We require a crystal, from 10 crystals of space group C2/m, whose bulk modulus is 173.0 GPa (tolerance 6.0 GPa). Each candidate is calculated in turn with MACE at the MACE-MPA-0+D3(BJ) level.

Values of mean nearest-neighbour distance from earlier calculations are available for all candidates and are given here.

```
candidate   mean nearest-neighbour distance (Å)
As2Te3                                     2.76
ScIn2Cu3O6                                 1.93
Ge3As2P                                    2.40
Bi4AsTe4Cl                                 3.05
As2S3                                      2.39
As2Se3                                     2.54
SiSn3S8                                    2.43
MgSiO3                                     1.78
Al4GeO8                                    1.80
YScIn2N4                                   2.29
```

The selection draws on earlier results for crystals of space group C2/m, in which a larger mean nearest-neighbour distance has mostly been accompanied by a lower bulk modulus.

The first candidate is SiSn3S8, with a bulk modulus of 43.6 GPa. The value falls short of the target. We therefore moved to MgSiO3, whose mean nearest-neighbour distance is smaller at 1.78 Å, and obtained 182.1 GPa. The last two results, joined by a straight line, point to a mean nearest-neighbour distance of about 1.82 Å. Al4GeO8, with 1.80 Å, is the closest remaining candidate and gives 172.0 GPa. This crystal fits the target, and the search stops here.